The target is a volume per atom of 12.99 Å³ ± 0.03 Å³ for ScAl2InN4 (P3m1). The biaxial strain in the (10-10) plane is varied and each setting is evaluated with SevenNet-l3i5 in SevenNet. Calculations are available only at the following settings: -1, 0, +1 and +2 %.

Starting at 0 %, the calculation returns 12.93 Å³.

The current value is too low. Since stretching a crystal usually gives it more volume, the next run uses +1 % and gives 13.08 Å³.

Neither 0 % nor +1 %, two neighbouring settings whose results enclose the target of 12.99 Å³, comes within the tolerance. 0 % is closest, with 12.93 Å³. By linear interpolation, the target would be reached at about +0.4 %.